The search covers 14 crystals that contain nitrogen. Target: a minimum direct gap of 1.3 eV, within 0.1 eV. Each run is one LDA calculation in GPAW for one candidate. The atomic positions and cells were first relaxed with PBE.

Known in advance: the mean atomic mass of each candidate. Here it is:

```
candidate	mean atomic mass (u)
Ti2N2O (Cmc2_1)	28
YAlBN3 (P3m1)	28
Si5GeN8 (Pm)	23
Ga2InN3 (Cm)	49
YScAlN3 (P3m1)	34
Si3Ge3N8 (Imm2)	30
Al3Ga2InN6 (P3m1)	35
ScInN2 (P-3m1)	47
Al3InN4 (Pm)	31
Sc2AlN3 (P-3m1)	26
YSc2InN4 (P2/m)	44
Ge4SN4O (Cm)	39
Sc2Ga3InN6 (Amm2)	41
HfInN2F (P-6m2)	68
```

Earlier results for crystals that contain nitrogen show that a higher mean atomic mass mostly goes with a smaller minimum direct gap. This guides the choice.

The search begins with YScAlN3, which gives 1.5 eV.

The result is above the target. Next: a crystal with a higher mean atomic mass, namely Al3Ga2InN6 (35 u). Result: 1.3 eV.

This is the crystal we wanted. It took two runs.